This search looks for the biaxial strain in the (001) plane at which the minimum direct gap of ZrHfTi2O8 (I-4) equals 3.39 eV, to within 0.02 eV. All runs are done with PBE in GPAW 26.7.0. Runs can only be done at -2.4, -1.2, 0, +1.2 and +2.4 %.

The first run, at 0 %, gives 3.30 eV. The result is too low, but a single run does not show the direction. The next run, at −1.2 %, gives 3.38 eV. That lies within the tolerance around the target of 3.39 eV. The search stops here.